The lattice parameter a of ZrTiSe4 (P-4m2) should come to 4.4321 Å, within 0.0030 Å. The question is which pressure achieves this. Runs with PBEsol in Quantum ESPRESSO are used to find out. The search is limited to 0, 1.5, 3 and 4.5 GPa. Runs cannot be made at any other setting.

A first calculation at 0 GPa gives 4.4976 Å. So far the result is too high. Since pressure usually shortens the lattice parameters, the search moves to 1.5 GPa. That run gives 4.4746 Å. The last two runs suggest, on a straight line, a setting of about 4.3 GPa. The nearest available one is 4.5 GPa. At 4.5 GPa, the value is 4.4323 Å. This lies within the tolerance. The search took three runs.